Finding the biaxial strain in the (001) plane that gives Co2NiS4 (spinel) a chosen mean nearest-neighbour distance

Using PBEsol in VASP 6.6.1, we look for the biaxial strain in the (001) plane that brings the mean nearest-neighbour distance of Co2NiS4 (spinel) to 2.150 Å, within 0.001 Å. Runs are available at -3, -2, -1 and 0 % and at no other setting, so the answer must be one of these.

The first run, at 0 %, gives 2.159 Å.

So far the result is too high. We know that stretching a crystal usually moves its atoms apart. This points us to -1 %, and the run there gives 2.150 Å.

This is within the tolerance, so the search stops here.